**Search for a target ionisation energy among films that contain zinc**

Which of 11 films that contain zinc comes to an ionisation energy of 4.54 eV, within 0.06 eV, was determined through successive LDA calculations in GPAW, one candidate per run. For each candidate, the band gap had already been calculated. These values are as follows.

| candidate | crystal structure | film | band gap (eV) |
|---|---|---|---|
| ZnCdPF(11-20) | P-6m2 | 6.1 Å | 0.95 |
| Mg2ZnO3(10-10) | P-3m1 | 5.1 Å | 1.94 |
| ZnO(100) | P4_2/mnm | 5.6 Å | 1.41 |
| ZnTe(11-20) | wurtzite | 8.5 Å | 2.11 |
| Zn2Ge2As3P(110) | – | 8 Å, P at the surface | 0.38 |
| MgZnO2(11-20) | R-3m | 4.5 Å | 0.30 |
| ZnHgTeSe(11-20) | R3m | 6.4 Å | 1.17 |
| ZnCdSb3I(010) | Cc | 10.0 Å | 0.32 |
| BaZn2As2(010) | Pnma | 6.3 Å | 0.51 |
| ZnHg4Te5(100) | Imm2 | 6.7 Å | 0.91 |
| Zn2TeSe(11-20) | P3m1 | 4.1 Å | 2.68 |

Among films that contain zinc, a larger band gap has in earlier results mostly gone with a higher ionisation energy, which served as a guide in choosing the next candidate. A calculation for ZnO(100), the first candidate, yields 5.65 eV. The result lies above the target, and the search moves to a smaller band gap. For MgZnO2(11-20) (0.30 eV) the calculation yields 4.55 eV. This crystal is therefore the one that was sought, and the search ended there.